### Tuning the strain normal to the plane of Pb2TeSe (R-3m) by biaxial strain in the (0001) plane

The question is which biaxial strain in the (0001) plane gives Pb2TeSe (R-3m) a strain normal to the plane of -0.677 %, allowing a deviation of 0.100 %. I answer it with UPET, at the PET-OMat-S level. For this question I am restricted to runs at -1, -0.5, +0.5 and +1 %.

A first calculation at +1 % yields -1.215 %. I next try -0.5 %, because the current value is too low and a crystal that is stretched in a plane usually gets thinner across it. The run gives 0.686 %. From the last two runs, a straight line points to about +0.58 %. At +0.5 %, the nearest available setting, the result is -0.609 %. This result lies close enough to -0.677 %, and the search ends after three runs.